This search looked for a crystal among 8 tin vacancies with a defect formation energy of 10.8 eV, within 0.3 eV. The defect formation energy was computed one candidate at a time, with MACE-MPA-0+D3(BJ) in MACE 0.3.16.

The table below lists the outward shift of the neighbours of each candidate, taken from earlier calculations.

```
candidate  crystal structure                                      defect  mean outward shift of neighbours (Å)
SnSiO4                  Cmmm                Sn vacancy, cell of 23 atoms                                 0.099
ZrSnSe2S2               P3m1                Sn vacancy, cell of 23 atoms                                 0.098
Ba2ZrSnO6              Fm-3m                Sn vacancy, cell of 39 atoms                                 0.049
HfGeSn2O8                 Pm  Sn vacancy (site 2 of 2), cell of 23 atoms                                 0.231
Si5SnC6                 P3m1                Sn vacancy, cell of 47 atoms                                -0.157
Zn2GeSnO6                 R3                Sn vacancy, cell of 39 atoms                                 0.102
HfPtSnSe6               P3m1                Sn vacancy, cell of 35 atoms                                -0.154
TiPtSn          half-Heusler                Sn vacancy, cell of 23 atoms                                -0.040
```

Earlier results showed a trend for tin vacancies: those with a larger outward shift of the neighbours mostly had a higher defect formation energy. This guided which candidate was tried.

The search began with the Sn vacancy in TiPtSn. Its defect formation energy came out as 4.0 eV.

To bring the value up, a candidate with a larger outward shift of the neighbours was needed. The choice was the Sn vacancy in Zn2GeSnO6, at 0.102 Å, and its result was 9.0 eV.

Because the result was too low, the search turned to a larger outward shift of the neighbours. The Sn vacancy in HfGeSn2O8, with an outward shift of the neighbours of 0.231 Å, gave 10.7 eV.

This was the crystal that was being looked for, so the search ended.